I want to know at which strain along [111] under uniaxial stress the volume per atom of PbSe (rock salt) comes to 29.256 Å³, within 0.020 Å³. To find out, I run HSE06 calculations in the unnamed plane-wave code. I can only run the calculation at the following settings: -3.6, -2.4, -1.2 and 0 %.

A run at 0 % comes first, and it yields 29.380 Å³.

My result is too high at this point. Since stretching a crystal usually gives it more volume, the next setting should be −1.2 %. It gives 29.264 Å³.

This is within the tolerance, so the search ends here.